A crystal with an elastic constant C11 of 45.84 GPa, within 0.60 GPa, was searched for among 8 crystals that contain sodium. To this end, the elastic constant C11 was computed with GPAW, using r2SCAN, for one candidate at a time. Values of the volume per atom are available from earlier calculations for all candidates and are collected in the following table.

| candidate | structure | volume per atom (Å³) |
|---|---|---|
| NaGaS2 | I-42d | 22.934 |
| CsNa2As | Heusler | 28.735 |
| CsNa2Bi | Heusler | 34.583 |
| NaBr | rock salt | 26.380 |
| NaPb | P4/mmm | 27.747 |
| CsNa2Sb | Heusler | 32.861 |
| Na3PSe4 | I-43m | 24.427 |
| CsNa2P | Heusler | 27.167 |

Among crystals that contain sodium, a larger volume per atom has been found in earlier results to go mostly with a lower elastic constant C11, and the selection was guided accordingly.

The first candidate was CsNa2Sb, for which an elastic constant C11 of 40.71 GPa was obtained. Since the value fell short of the target, CsNa2As, with a smaller volume per atom of 28.735 Å³, was calculated next, yielding 45.82 GPa. With this value, the crystal sought was found, and no further candidates were examined.